# Determination of the biaxial strain in the (100) plane that yields a prescribed mean nearest-neighbour distance in TaAlO4 (Cmmm)

For TaAlO4 (Cmmm), the biaxial strain in the (100) plane giving a mean nearest-neighbour distance of 1.955 Å within 0.002 Å is searched for, using PET-OMAD-S as implemented in UPET. The settings considered here are restricted to -1, 0, +1 and +2 %.

At 0 %, a value of 1.940 Å is obtained. It is known that stretching a crystal usually moves its atoms apart. With the current value too low, the calculation was therefore repeated at +2 %, which yielded 1.970 Å. A linear estimate from the last two runs places the target near +1.0 %. The closest setting available is +1 %, and it yields 1.955 Å. The target is thus reached within the tolerance, and the search was completed after three runs.